Our task is to find, among 8 crystals that contain yttrium, a crystal with a density of states near the Fermi level of 0.49 states/eV per atom, within 0.01 states/eV per atom. Each candidate is calculated in turn with PBE, using SIESTA. The crystal structures used here had been relaxed beforehand with r2SCAN.

The mean atomic mass of each candidate is known beforehand and is listed below.

```
candidate         structure  mean atomic mass (u)
YTiO3      cubic perovskite                  37.0
YMgGe              P6_3/mmc                  61.9
YSc2BN4              I4/mmm                  30.7
BaYCu2O5             P4/mmm                  48.1
YGa2                 P6/mmm                  76.1
Y3PbC                 Pm-3m                  97.2
YCdGe              P6_3/mmc                  91.3
LiYGe                P6_3mc                  56.2
```

Our choice is guided by earlier results for crystals that contain yttrium, in which a higher mean atomic mass mostly went along with a higher density of states near the Fermi level.

1. We start with YSc2BN4, whose density of states near the Fermi level comes out as 0.03 states/eV per atom.
2. Since the value is too low, the search turns to a higher mean atomic mass, choosing YCdGe (91.3 u). It gives 0.49 states/eV per atom.

That falls within the tolerance, so the search ends here with this crystal after two runs.